We search 9 crystals of space group P3m1 that contain silver for one with a Fermi velocity of 4.9 ×10⁵ m/s, allowing 0.2 ×10⁵ m/s either way. Each candidate is calculated on its own, with PBEsol in Quantum ESPRESSO.

From earlier calculations we already know the mean nearest-neighbour distance of each candidate. Here they are:

```
candidate  mean nearest-neighbour distance (Å)
CoAg                                    2.5240
AlCoAg2                                 2.5677
GaAgSO                                  2.1485
CuAgIrRu                                2.6266
CoCuAg                                  2.5304
InAg                                    2.8686
Ag2RhIr                                 2.6840
AlCuAg                                  2.5941
CuAgAuSn                                2.5719
```

Here is a helpful pattern from earlier results: among crystals of space group P3m1 that contain silver, the mean nearest-neighbour distance and the Fermi velocity mostly rise together. So we let the mean nearest-neighbour distance guide our choice. For CuAgAuSn, the first one we try, the Fermi velocity is 9.2 ×10⁵ m/s. That is too high, so next we try a crystal with a smaller mean nearest-neighbour distance: GaAgSO, whose mean nearest-neighbour distance is 2.1485 Å. It gives 2.6 ×10⁵ m/s. To bring the value up, we go to a crystal with a larger mean nearest-neighbour distance: CoAg, at 2.5240 Å. This gives 4.9 ×10⁵ m/s. That is the crystal we wanted. The search ends here.